Goal: an elastic constant C33 of 157.11 GPa (within 2.00 GPa) for CaMgC2O6 (R-3), to be reached by adjusting the pressure. All runs used PBEsol in VASP. The runs were limited to 0, 4, 8 and 12 GPa. No other settings were possible.

The first run, at 4 GPa, gave 126.76 GPa. Too low. With only one point the direction was not known, so a second run followed at 12 GPa, giving 156.19 GPa. That met the target within the tolerance. The search was closed after two runs.